### Pressure as a control of the lattice parameter c in Ba2LaRuO6 (P-1)

This section locates, by PBEsol calculations in Quantum ESPRESSO, the pressure for which the lattice parameter c of Ba2LaRuO6 (P-1) equals 5.9767 Å within 0.0100 Å. Calculations are available only at 0, 4, 8 and 16 GPa.

At 0 GPa, the first calculation yields 6.0267 Å.

It is known that pressure usually shortens the lattice parameters. As the result was too high, the search moved to 4 GPa and obtained 5.9721 Å.

This result lies within the tolerance, which ends the search after two runs.